Matching a prescribed minimum direct gap within crystals that contain silicon

Calculations with r2SCAN in GPAW, carried out for one candidate at a time, are used to find which of 14 crystals that contain silicon has a minimum direct gap of 4.55 eV within 0.20 eV.

The table below lists the volume per atom of each candidate, taken from earlier calculations.

```
candidate  structure  volume per atom (Å³)
Si3Ge4Sn       P-43m                23.056
SiO2        P4_12_12                14.210
Si4Ge5Sn         I-4                22.663
BSi2As         I-42d                16.276
Si2Ge2SnC       Imm2                19.134
CdSiP2         I-42d                21.263
SiSn           P-6m2                27.085
Si3As4         P-43m                21.652
SiGe4Sn        I-4m2                24.191
Si2GeN4       P2_1/m                11.086
Si10GeSn5         P2                24.438
Si2GeC5           Cm                 9.535
Si6Ge5C           Cm                19.135
Si2Sn2SO7         Cm                12.802
```

Earlier calculations on crystals that contain silicon indicate that volume per atom and minimum direct gap mostly move in opposite directions: a larger volume per atom usually accompanies a smaller minimum direct gap. The candidates are chosen accordingly. Si10GeSn5 is taken first and gives 0.18 eV. As the result falls short of the target, the next candidate has a smaller volume per atom. This is Si2GeN4, at 11.086 Å³, which gives 4.48 eV. With its result inside the tolerance, this crystal is the one sought, and no further candidates are examined.